We calculate the effective electron mass of 9 crystals of space group I-42m with PBE in GPAW, one candidate at a time, until one comes within 0.02 mₑ of 0.23 mₑ. Structure relaxation was done in an earlier step, using PBEsol.

The table below lists the band gap of each candidate, taken from earlier calculations.

| candidate | band gap (eV) |
|---|---|
| KAg2PS4 | 1.26 |
| CaCu2SiTe4 | 0.87 |
| Ba6SiGeO10 | 3.32 |
| LaLuAl2O6 | 3.90 |
| BaLi2GeSe4 | 1.25 |
| LaAl2BiO6 | 2.58 |
| LiGa2AgS4 | 1.55 |
| CaCu2SnSe4 | 0.35 |
| BaCaHf2O6 | 4.18 |

The search draws on a trend seen in earlier results for crystals of space group I-42m: a larger band gap mostly comes with a larger effective electron mass. To begin, we calculate LaAl2BiO6 and obtain 0.30 mₑ. Above target. Going to a smaller band gap, we calculate KAg2PS4 (1.26 eV) and get 0.24 mₑ. This crystal meets the target within the tolerance. The search took two runs in total.